**Biaxial strain in the (0001) plane as a handle on the volume per atom of NaMoSO (R3m)**

The task is to find the biaxial strain in the (0001) plane that brings the volume per atom of NaMoSO (R3m) to 13.45 Å³, within 0.03 Å³, using r2SCAN in VASP 6.6.1. Our options for the calculation are -1, 0, +1 and +2 %. Any answer has to be one of these.

The first run, at 0 %, gives 13.62 Å³. So far the result is too high. We know that stretching a crystal usually gives it more volume. That points us to -1 %, which comes out at 13.45 Å³. Here the result is inside the tolerance, and the search is done after two runs.